This search goes through 8 films with (10-10) faces looking for an electron affinity of 1.9 eV, within 0.1 eV. We run RPBE in GPAW 26.7.0 on one candidate at a time. Before these calculations, we relaxed all structures with PBEsol.

For each candidate, the band gap is known from calculations done before. The values are:

| candidate | crystal structure | film | band gap (eV) |
|---|---|---|---|
| SnO2(10-10) | P3_121 | 10.6 Å | 1.310 |
| AlGa3In2N6(10-10) | P31m | 14.8 Å | 1.344 |
| SiC(10-10) | wurtzite | 8.0 Å, H-capped | 2.998 |
| BP(10-10) | – | 8 Å, B at the surface | 0.701 |
| GaN(10-10) | wurtzite | 8.3 Å | 1.753 |
| CdSe(10-10) | wurtzite | 11.2 Å | 1.294 |
| InAs(10-10) | wurtzite | 3.7 Å | 1.585 |
| Sc2GaN3(10-10) | P-3m1 | 10.8 Å | 1.130 |

For films with (10-10) faces, past results suggest that a smaller electron affinity usually comes with a larger band gap. We pick candidates with that in mind.

The search opens with CdSe(10-10). Its electron affinity is 4.3 eV. To bring the value down to the target, we chose a crystal with a larger band gap, namely SiC(10-10) at 2.998 eV. The result is 1.9 eV. So this is the crystal we were looking for, and the search ends after two runs.